We look for the pressure at which ZrGeO4 (Cmmm) has a minimum direct gap of 1.529 eV, within 0.005 eV, and run PBE calculations in FLEUR MaX-R8.1 to find it. We take the crystal structures from relaxations carried out with PBEsol. The data set contains runs at 0, 1.5, 3, 4.5 and 6 GPa only.

The search begins at 1.5 GPa, which gives 1.474 eV. That is too low, and one run does not show which way to go, so a second run follows at 3 GPa. It gives 1.500 eV.

Drawing a straight line through the last two results, we expect the target at about 4.7 GPa. The run at 4.5 GPa, the nearest option, yields 1.526 eV. That matches the target of 1.529 eV within the tolerance, and the search ends after three runs.